We calculate the mean nearest-neighbour distance of TaNb3AsP3 (Pmm2) with PBEsol in GPAW 26.7.0 at several values of the strain along [100] under uniaxial stress until it equals 2.5234 Å within 0.0005 Å. The available settings are -1.5, -0.75, 0, +0.75 and +1.5 %, and no others.

Start at 0 %, which gives 2.5258 Å. So far the value is too high, and stretching a crystal usually moves its atoms apart. This points to -1.5 %, giving 2.5209 Å. A linear estimate puts the target at about -0.73 %, so -0.75 % is next and gives 2.5232 Å. This is within the tolerance of the target, so the search ends.